# Matching a prescribed maximum zone-centre phonon frequency without LO shift within a set of crystals that contain gallium

Using VASP with PBE, I determine which of 11 crystals that contain gallium has a maximum zone-centre phonon frequency without LO shift of 525.56 cm⁻¹, to within 20.00 cm⁻¹, by calculating one candidate after another.

The candidates and their known mean atomic masses:

| candidate | mean atomic mass (u) |
|---|---|
| AlGaCo2 (P4/mmm) | 53.64 |
| Ga3Ag2 (P-3m1) | 84.98 |
| Ga4AsP3 (P-4m2) | 55.84 |
| Sc4GaN5 (C2/m) | 31.96 |
| GaRu2P (P2_1) | 75.71 |
| GaNi3 (Cu3Au type) | 61.45 |
| Sc2GaInN4 (P-42m) | 41.31 |
| GaInCdO4 (R3m) | 51.56 |
| GaInSb2 (Pmc2_1) | 107.02 |
| GaAlAs2 (R3m) | 61.64 |
| TiGa3N4 (Pm-3m) | 39.13 |

For crystals that contain gallium, earlier results show the mean atomic mass and the maximum zone-centre phonon frequency without LO shift mostly moving in opposite directions: a higher mean atomic mass, a lower maximum zone-centre phonon frequency without LO shift. I choose the candidates with this in mind. The first candidate is GaInSb2, which gives 199.85 cm⁻¹. With the result below the target, I go to a lower mean atomic mass and calculate GaAlAs2 (61.64 u). It gives 348.43 cm⁻¹. Since the result falls short of the target, I choose TiGa3N4, with a lower mean atomic mass of 39.13 u. It yields 531.69 cm⁻¹. The result is close enough to 525.56 cm⁻¹, so this crystal is my answer.